The aim is to find, among 14 crystals of three elements, a crystal whose minimum direct gap is 0.8 eV within 0.2 eV. Each candidate is calculated in turn with PBE in CP2K. The crystal structures had been relaxed beforehand with a different method, PBEsol. Below, each candidate is listed with its known mean atomic mass.

```json
[
  {"candidate": "Sn2CO6", "structure": "C222", "mean atomic mass (u)": 38},
  {"candidate": "MgSiN2", "structure": "Pna2_1", "mean atomic mass (u)": 20},
  {"candidate": "TiHgO3", "structure": "R-3c", "mean atomic mass (u)": 59},
  {"candidate": "TiSi3O8", "structure": "P-43m", "mean atomic mass (u)": 22},
  {"candidate": "FeSbS", "structure": "P2_1/c", "mean atomic mass (u)": 70},
  {"candidate": "Si2CN4", "structure": "Aea2", "mean atomic mass (u)": 18},
  {"candidate": "ScTaO4", "structure": "I4_1md", "mean atomic mass (u)": 48},
  {"candidate": "ScGaO3", "structure": "C2/m", "mean atomic mass (u)": 33},
  {"candidate": "Sn2CN4", "structure": "Aea2", "mean atomic mass (u)": 44},
  {"candidate": "MgCd3O4", "structure": "Pm", "mean atomic mass (u)": 53},
  {"candidate": "Zn2CdO3", "structure": "Imm2", "mean atomic mass (u)": 49},
  {"candidate": "Sc3BN4", "structure": "C2/m", "mean atomic mass (u)": 25},
  {"candidate": "MgZn2O3", "structure": "P3m1", "mean atomic mass (u)": 34},
  {"candidate": "ZnGeP2", "structure": "I-42d", "mean atomic mass (u)": 50}
]
```

Earlier results for crystals of three elements show that those with a higher mean atomic mass mostly have a smaller minimum direct gap. This guides the choice among the candidates.

The first candidate is ScGaO3, with a minimum direct gap of 3.5 eV. The value lies above the target. The next choice is TiHgO3, with a higher mean atomic mass of 59 u. It gives 1.5 eV. The last two results, joined by a straight line, point to a mean atomic mass of about 68 u. FeSbS is nearest among those left (70 u) and gives 0.7 eV. The result agrees with the target of 0.8 eV within the tolerance. This crystal is the one looked for.